## Finding the biaxial strain in the (0001) plane that gives TiSi2C3 (P3m1) the wanted minimum direct gap

At which biaxial strain in the (0001) plane does the minimum direct gap of TiSi2C3 (P3m1) reach 1.32 eV, within 0.01 eV? We answer this with calculations using PBEsol in GPAW 26.7.0. One practical point before we go on: calculations can be done only at -1.5, -0.75, 0, +0.75 and +1.5 %.

We start at -1.5 % and get 1.17 eV. Here is what we know so far: the first run used the end of the range, and its value is too low. The remaining settings all lie on one side of it. Trying -0.75 % next, we get 1.20 eV. With a straight line through the two latest results, we expect the target near +2.25 %. The nearest setting we have is +1.5 %, and there we get 1.32 eV. That is close enough to the target of 1.32 eV, so the search stops here after three runs.